The target was an estimated Vickers hardness of 3.65 GPa, within 0.10 GPa, and the candidates were 11 crystals of 5 elements. I calculated them one at a time with MACE-MPA-0 in MACE.

Earlier calculations had given the formation energy for every candidate, listed below.

| candidate | formation energy (eV/atom) |
|---|---|
| AlGa3InSbAs4 (Cm) | -0.29 |
| Ga2In4Sb2AsP3 (Cm) | -0.20 |
| AlIn3SbAs2P (Pm) | -0.25 |
| Al2In2SbAs2P (Pm) | -0.29 |
| Al4Ga2SbAs4P (C222) | -0.40 |
| AlGaIn3As2P3 (Pm) | -0.30 |
| Ga2In2SbAs2P (Pm) | -0.22 |
| Al2GaBP3N (Amm2) | -0.44 |
| Al2GaInP2N2 (Pm) | -0.46 |
| Al2GaIn3Sb4As2 (Cm) | -0.19 |
| AlGa3In2As5P (Cm) | -0.33 |

For crystals of 5 elements, a higher formation energy had mostly gone with a lower estimated Vickers hardness in earlier results. I chose candidates with that in mind.

I started with Al2GaIn3Sb4As2, which gave 3.44 GPa.

Since the value was too low, I went for Ga2In2SbAs2P, with a lower formation energy of -0.22 eV/atom. It came out at 3.70 GPa.

That matched the target of 3.65 GPa within the tolerance, which made this crystal the answer.